The question is what pressure brings the density of TiAlMoC (P-3m1) to 5.78 g/cm³, give or take 0.01 g/cm³. It is settled by PBEsol calculations in the unnamed plane-wave code. Calculations are limited to 0, 2, 4 and 6 GPa.

The first run, at 0 GPa, gives 5.71 g/cm³. 4 GPa is tried next because the value so far is too low and pressure raises the density. The result is 5.84 g/cm³. A straight line through the two latest points meets the target at roughly 2.2 GPa. Next is 2 GPa, the nearest available, giving 5.78 g/cm³. The result is within the tolerance. The search is complete after three runs.